Which of the crystals that contain aluminium reaches the wanted band gap

We search 10 crystals that contain aluminium for a band gap of 2.05 eV within 0.08 eV, running PBE in GPAW 26.7.0 for one candidate after another. Structure relaxation was done earlier, with PBEsol.

Known values of the mean atomic mass for the candidates:

| candidate | structure | mean atomic mass (u) |
|---|---|---|
| AlCu6Ge | Pmm2 | 60.1 |
| ZnAl4 | Ccce | 34.7 |
| Al2S3 | Cc | 30.0 |
| Al3CoCu2 | P4/mmm | 44.5 |
| Al3Cu | P4/mmm | 36.1 |
| Al3InN4 | Pmn2_1 | 31.5 |
| Al2SbAs | Cm | 62.7 |
| Al5InSb2As4 | Pmm2 | 66.1 |
| Sc2AlGaN4 | Cm | 30.3 |
| AlNi2AuSb2 | R3m | 97.5 |

In earlier results for crystals that contain aluminium, the band gap is mostly smaller where the mean atomic mass is higher. The search relies on this within these crystals.

The first candidate is AlCu6Ge, with a band gap of 0.00 eV. Since the value is too low, we choose Al2S3, whose mean atomic mass is lower at 30.0 u. The result is 2.87 eV. Joining the last two results by a straight line gives a mean atomic mass of about 38.6 u. Al3Cu, with 36.1 u, is nearest among those left and yields 0.00 eV. A linear estimate from the last two results points to a mean atomic mass near 31.7 u. The closest remaining candidate is Al3InN4, at 31.5 u, with a result of 2.05 eV. This crystal matches the target of 2.05 eV, and the search ends after four runs.